The search covers 12 sheets that contain silicon, and ends when a candidate with a band gap of 1.817 eV, within 0.080 eV, is found. Each r2SCAN calculation is done in VASP 6.6.1. Previously calculated values of the mean nearest-neighbour distance are as follows for each candidate.

| candidate | mean nearest-neighbour distance (Å) |
|---|---|
| Si2GeP3 | 2.27 |
| In2Si2TeS5 | 2.28 |
| TiSiTe | 2.67 |
| InSiTeS2 | 2.32 |
| SiSn2Te4Se2 | 2.70 |
| SiSn2S6 | 2.39 |
| Zn3Si2PbCl18 | 2.32 |
| SiSnTe | 2.90 |
| Si5GeP6 | 2.27 |
| Mg3SiPb2Cl18 | 2.42 |
| ZnSiCl6 | 2.25 |
| Hg3SiPb2Cl18 | 2.48 |

Earlier results for sheets that contain silicon show that those with a larger mean nearest-neighbour distance mostly have a smaller band gap, which guides the choice of candidate.

Starting with In2Si2TeS5, the result is 1.983 eV. The result exceeds the target, so a crystal with a larger mean nearest-neighbour distance is needed. InSiTeS2, with 2.32 Å, gives 1.822 eV. With this result the crystal sought has been found, and the search ends.